For Lu2CdSe4 (spinel), the biaxial strain in the (110) plane is varied until the minimum direct gap reaches 0.433 eV, within 0.004 eV. Each value comes from PBEsol in GPAW 26.7.0. Settings available for runs: 0, +0.5, +1 and +1.5 %. Intermediate values are not covered.

The search begins at 0 %, with a result of 0.486 eV.

+1 % is tried next and gives 0.433 eV. It was the only direction left, because the first run used an extreme setting and its value was too high.

This matches the target of 0.433 eV within tolerance. The search stops after two runs.